The question addressed here is which of 10 crystals of space group Cm has a minimum direct gap of 2.200 eV, within 0.100 eV. The minimum direct gap is calculated with rev-vdW-DF2 in CP2K for one candidate at a time. The geometries were not relaxed anew here, but taken from an earlier relaxation with PBE. Already known for each candidate is the mean atomic mass, which the following table lists.

| candidate | mean atomic mass (u) |
|---|---|
| AlGa2BN4 | 29.16 |
| YAl4GaN6 | 29.22 |
| AlIn2BN4 | 40.43 |
| Al2SiGeO7 | 24.24 |
| Sc2AlBN4 | 22.97 |
| Al2GaN3 | 27.62 |
| Al6PN5 | 21.91 |
| Y2AlBN4 | 33.95 |
| MgGe2PbN4 | 54.10 |
| Ga3As2P | 65.00 |

Among crystals of space group Cm, a higher mean atomic mass has mostly gone together with a smaller minimum direct gap in earlier results, which provides a guide for the search.

For the first candidate, Al2SiGeO7, the result is 3.387 eV. Since this is too high, a crystal with a higher mean atomic mass is taken next: AlIn2BN4, with a mean atomic mass of 40.43 u, which gives 0.664 eV. A linear estimate from the two latest results gives a mean atomic mass of about 31.30 u for the target, and YAl4GaN6, which at 29.22 u comes nearest among the remaining crystals, gives 2.942 eV. Drawing a straight line through the two most recent results places the target near a mean atomic mass of 32.87 u, so Y2AlBN4, the closest of those left at 33.95 u, is calculated next and yields 2.156 eV. This crystal thus meets the target of 2.200 eV, which concludes the search.